### Selecting from crystals of space group Fd-3m that contain oxygen by elastic constant C11

We seek, among 15 crystals of space group Fd-3m that contain oxygen, a crystal with an elastic constant C11 of 124 GPa. A deviation of 9 GPa is accepted. Each candidate is calculated separately with PBEsol, using VASP. Earlier calculations give the volume per atom for every candidate. The following table lists them.

| candidate | volume per atom (Å³) |
|---|---|
| Cd2Sb2O7 | 12.513 |
| Ni3O4 | 9.185 |
| Lu2Hf2O7 | 12.249 |
| AgPO3 | 9.666 |
| Ta2Cd2O7 | 12.760 |
| Sc2Ti2O7 | 10.597 |
| Ta2Hg2O7 | 13.085 |
| RbAlO2 | 16.266 |
| KAlO2 | 16.056 |
| Ta2Zn2O7 | 11.957 |
| MoO2 | 11.193 |
| La2Zr2O7 | 14.071 |
| MnO2 | 10.749 |
| CsAlO2 | 16.734 |
| V2Cd2O7 | 11.107 |

Earlier results suggest a rule that holds for crystals of space group Fd-3m that contain oxygen. Where the volume per atom is larger, the elastic constant C11 is mostly lower. We follow this rule in choosing candidates.

First, Cd2Sb2O7 is calculated. Its elastic constant C11 is 278 GPa. Too high. We move to a larger volume per atom and select CsAlO2, with 16.734 Å³. There the value is 128 GPa. With this result the target is met. The search ends here.